**Strain along [001] under uniaxial stress as a control on the density of MgCu2 (cubic Laves)**

I now ask what strain along [001] under uniaxial stress brings the density of MgCu2 (cubic Laves) to 5.983 g/cm³, allowing a tolerance of 0.004 g/cm³. To find out, I carried out a series of PBEsol calculations in VASP 6.6.1. Calculations are available only at the following settings: 0, +1.5, +3 and +4.5 %.

At 0 %, the starting point, the result is 6.011 g/cm³.
The search has so far produced a value that is too high. As stretching a crystal usually lowers its density, the setting to try next is +3 %. Its result is 5.956 g/cm³.
From the last two runs, a linear estimate puts the target at roughly +1.5 %. At +1.5 %, the nearest available setting, the result is 5.984 g/cm³.
This lies within the tolerance of the target, so I end the search here, after three runs.